We wish to identify which of 11 crystals of space group Fm-3m that contain oxygen comes within 0.10 eV of a band gap of 1.36 eV. Each candidate is calculated separately in VASP with PBEsol+U.

Before we begin, it is helpful to see the mean nearest-neighbour distance of each candidate. The values in the table come from earlier calculations.

| candidate | mean nearest-neighbour distance (Å) |
|---|---|
| BaSrTi2O6 | 2.15 |
| Ba2ZrTiO6 | 2.19 |
| Sr2ZnTeO6 | 2.11 |
| Ba2FePbO6 | 2.15 |
| TiSnPb2O6 | 2.15 |
| WMoO6 | 1.89 |
| La2AlRuO6 | 2.04 |
| Ba2TiPbO6 | 2.19 |
| Ba2ZnTeO6 | 2.15 |
| Ba2HfTiO6 | 2.19 |
| Ba2TiSnO6 | 2.18 |

Earlier results for crystals of space group Fm-3m that contain oxygen show that those with a larger mean nearest-neighbour distance mostly have a larger band gap. We use this trend to guide our choice. For the first run we choose WMoO6, and obtain 0.33 eV. The result lies below the target. We therefore turn to La2AlRuO6, which has a larger mean nearest-neighbour distance of 2.04 Å, and obtain 0.00 eV. Here the rule of thumb fails: the result for La2AlRuO6 is further from the target. The mean nearest-neighbour distance is a useful guide, but not a complete one. Since the value is too low, the next candidate should have a larger mean nearest-neighbour distance. We take BaSrTi2O6 (2.15 Å) and find 2.08 eV. A straight line through the last two results places the target at a mean nearest-neighbour distance of about 2.11 Å. Of the remaining candidates, Sr2ZnTeO6 comes nearest, with 2.11 Å, and it gives 1.41 eV. This crystal therefore meets the target of 1.36 eV, and the search is complete. It took four runs.